This section describes how I searched for the biaxial strain in the (0001) plane at which the minimum direct gap of WSeS (P-6m2) equals 0.75 eV within 0.02 eV, with calculations at the LDA level in VASP. I took the geometries from a prior relaxation with PBE+D3(BJ). Only -1, 0, +1 and +2 % can be used as settings.

A first run at -1 % results in 1.18 eV. First run: an extreme setting, and the value is too high. There is nothing further out in that direction, so the search moves the other way. +1 % gives 0.88 eV. A linear estimate from the last two points gives about +1.9 %, so I chose the nearest available setting, +2 %. This yields 0.76 eV. This is within the tolerance of the target, so I stopped the search here.